The aim was to find, among 13 films that contain aluminium, one whose electron affinity is 2.45 eV to within 0.08 eV. I used HSE06@PBE in GPAW and calculated one candidate at a time. The structures used here were relaxed beforehand with r2SCAN.

Values of the band gap from earlier calculations are available for all candidates. They are listed here.

```
candidate        crystal structure    film  band gap (eV)
AlN(10-10)                wurtzite  16.3 Å          4.055
AlInO3(10-10)             P6_3/mmc  11.4 Å          2.963
AlIn2Sb3(11-20)               P3m1   6.8 Å          0.711
AlAs(11-20)               wurtzite  10.0 Å          2.288
AlInAs2(100)                Pmn2_1   6.2 Å          1.175
Ga3AlAs4(11-20)               P3m1   8.0 Å          2.091
Al2InSb3(11-20)               P3m1   8.9 Å          1.363
AlGa2As2P(010)                Imm2   5.9 Å          0.941
Al4GeO8(001)                  C2/m  22.7 Å          3.991
AlBN2(11-20)                   R3m   8.5 Å          3.842
Al2AsP(110)                 Pmn2_1   3.4 Å          3.470
Al2InP3(100)                  Imm2   7.9 Å          2.246
Al4AsP3(010)                    Cm   9.8 Å          1.692
```

I relied on a trend seen in earlier results for films that contain aluminium: where the band gap is larger, the electron affinity mostly falls.

The first candidate is Al4GeO8(001), and its electron affinity comes out as 3.90 eV. The result lies above the target, so the next candidate was AlN(10-10), with a larger band gap of 4.055 eV. Its result is 2.49 eV. I therefore take this crystal as the answer to the search, after two runs in total.